Exercise: finding a target band gap among crystals of three elements

Among 11 crystals of three elements, which one has a band gap of 4.206 eV, to within 0.100 eV? Each candidate is calculated in turn with PBEsol+D3(BJ), using SIESTA 5.4.2. The table below lists the formation energy of every candidate, taken from earlier calculations.

| candidate | structure | formation energy (eV/atom) |
|---|---|---|
| MgSnO3 | R32 | -2.222 |
| HgCdTe2 | P3m1 | -0.119 |
| In5As2P3 | I-4m2 | -0.144 |
| MgSiN2 | P3m1 | -1.161 |
| RbCdF3 | cubic perovskite | -2.593 |
| Mg5SeS4 | I-4m2 | -1.456 |
| AlGa3P4 | P-43m | -0.393 |
| ZnSiO3 | R-3 | -2.452 |
| Si3GeO8 | Cmmm | -2.571 |
| MgSiO3 | R-3c | -2.733 |
| Na5Li3O4 | P-43m | -1.524 |

To guide the choice, we rely on earlier results for crystals of three elements: where the formation energy is higher, the band gap is mostly smaller.

We start with AlGa3P4. Its band gap is calculated to be 1.486 eV. Since the value is too low, we try ZnSiO3, whose formation energy is lower at -2.452 eV/atom. The result is 4.247 eV. The target of 4.206 eV is met within the tolerance, so this is the crystal we wanted.